Target: a maximum atomic spin moment of 1.8 μB, within 0.1 μB. Candidates: 10 crystals of two elements. Each is calculated with PBEsol in FLEUR, one at a time. For each candidate, the density of states near the Fermi level from earlier calculations is shown in the table.

```
candidate   structure  DOS within 0.2 eV of the Fermi level (states/eV per atom)
Mn2Cu3           C2/m                                                        0.8
Fe2Ni5           C2/m                                                        1.0
Mn3Al          I4/mmm                                                        1.0
Co3Pd            Imm2                                                        0.9
Co3Ag2           R-3m                                                        0.9
TiSi2        fluorite                                                        1.1
CoF3        ReO3 type                                                        1.0
FeSi        rock salt                                                        1.4
Ce2O3           P-3m1                                                        1.7
Co3Ge      Cu3Au type                                                        1.7
```

The choice is guided by earlier results for crystals of two elements. In these, the maximum atomic spin moment is mostly smaller where the density of states near the Fermi level is higher.

A first calculation on Co3Ge gives 0.9 μB. Too low. Next is FeSi, whose density of states near the Fermi level is lower at 1.4 states/eV per atom. The result is 1.2 μB. Drawing a straight line through the last two results gives a density of states near the Fermi level near 0.8 states/eV per atom. Next is Mn2Cu3, with 0.8 states/eV per atom. It gives 3.0 μB. A linear estimate from the last two results gives a density of states near the Fermi level of about 1.2 states/eV per atom. The closest remaining candidate is TiSi2 (1.1 states/eV per atom), which gives 0.2 μB. This is too low. A crystal with a lower density of states near the Fermi level is next: Co3Ag2, with 0.9 states/eV per atom. It gives 1.8 μB. This crystal matches the target. No further candidates are needed.